Of 10 crystals of space group Cmc2_1, one is sought whose volume per atom comes to 13.09 Å³, within 0.20 Å³. Each candidate is calculated in turn with PBE+U in VASP 6.6.1. For each candidate, the mean atomic mass is already available:

| candidate | mean atomic mass (u) |
|---|---|
| VCd2AsO6 | 45 |
| La3CrO6 | 56 |
| ScCrInO5 | 36 |
| ZnCr3NiO8 | 31 |
| Na3Li5MnO6 | 17 |
| VCd2BiO6 | 58 |
| CaTa2Fe2O9 | 47 |
| VCd2SbO6 | 49 |
| Mn2GeO5 | 33 |
| BaYCo4O7 | 44 |

For crystals of space group Cmc2_1, earlier results link a higher mean atomic mass to a larger volume per atom in most cases. The choice of the next candidate follows this trend.

Starting with Mn2GeO5, the result is 10.92 Å³.

The value is too low. With a higher mean atomic mass of 49 u, VCd2SbO6 is next and gives 14.01 Å³.

A linear estimate from the last two results points to a mean atomic mass of about 44 u. The closest remaining candidate is BaYCo4O7, at 44 u, which gives 14.04 Å³.

Against the rule of thumb, BaYCo4O7 moved the result away from the target. The mean atomic mass alone does not decide the outcome. Since the value lies above the target, ScCrInO5 is chosen next for its lower mean atomic mass of 36 u. It yields 13.08 Å³.

The result lies within the tolerance, so this crystal is the one sought. The search took four runs.